For Ga4Tl4Se7S (Pm), the biaxial strain in the (001) plane was sought at which the density equalled 6.28 g/cm³ to within 0.01 g/cm³. The runs used rev-vdW-DF2 in VASP. Runs were possible only at the following settings: 0, +1, +2 and +3 %.

Starting at 0 %, the calculated value was 6.35 g/cm³. The current value was too high, and stretching a crystal usually lowers its density. Accordingly, +2 % was chosen as the next setting. Its run gave 6.21 g/cm³. A straight line through the last two runs reached the target at about +1.0 %. The nearest setting available was +1 %, which gave 6.28 g/cm³. This value was accepted as within the tolerance, which ended the search.